# Search among crystals of space group Pnma for a target band gap

Among 9 crystals of space group Pnma, we look for one with a band gap of 1.354 eV within 0.200 eV. The band gap is calculated for one candidate at a time with mBJ in VASP. The geometries used here come from an earlier relaxation with r2SCAN. For all candidates, the mean atomic mass is known in advance, as listed below.

```
candidate  mean atomic mass (u)
LuGaO3                       59
CaCO3                        20
NaScSe2O6                    32
ZrO2                         41
TlAgTe                      147
CaMnO3                       29
SnS                          75
CdSnO3                       56
PbZrO3                       69
```

Earlier results for crystals of space group Pnma show that those with a higher mean atomic mass mostly have a smaller band gap. This guides the choice among the candidates.

The search starts with LuGaO3, which gives 5.835 eV. Since the value is too high, TlAgTe is taken next for its higher mean atomic mass of 147 u. The result is 1.087 eV. The value lies below the target. The next choice is SnS, with a lower mean atomic mass of 75 u. It gives 1.326 eV. The crystal therefore meets the target. No further candidates were examined.